# Search among crystals of space group Cmmm for a crystal with the wanted density of states near the Fermi level

This search looks for a crystal with a density of states near the Fermi level of 0.55 states/eV per atom, within 0.03 states/eV per atom, among 11 crystals of space group Cmmm. Each candidate in turn gets an r2SCAN+rVV10 calculation in VASP. A relaxation with r2SCAN precedes these calculations and supplies the crystal structures. The table below lists the known mean atomic mass for every candidate.

```json
[
  {"candidate": "Cu2PbO3", "mean atomic mass (u)": 63.71},
  {"candidate": "YCoIr4", "mean atomic mass (u)": 152.79},
  {"candidate": "YScGa2N4", "mean atomic mass (u)": 41.17},
  {"candidate": "Ta2S5", "mean atomic mass (u)": 74.60},
  {"candidate": "Pd2PbO3", "mean atomic mass (u)": 78.01},
  {"candidate": "Ta3NbC4", "mean atomic mass (u)": 85.47},
  {"candidate": "HfWSi4", "mean atomic mass (u)": 79.11},
  {"candidate": "RuWO4", "mean atomic mass (u)": 58.15},
  {"candidate": "PtIr", "mean atomic mass (u)": 193.65},
  {"candidate": "Hg4TeSe3", "mean atomic mass (u)": 145.86},
  {"candidate": "AgIr", "mean atomic mass (u)": 150.05}
]
```

Earlier results for crystals of space group Cmmm show that those with a higher mean atomic mass mostly have a higher density of states near the Fermi level. This guides the choice of the next candidate.

We start with PtIr, which gives 1.13 states/eV per atom. The result lies above the target. We move to a lower mean atomic mass and take Hg4TeSe3 (145.86 u), which yields 0.53 states/eV per atom. With this result, the crystal matches the target, and the search finishes.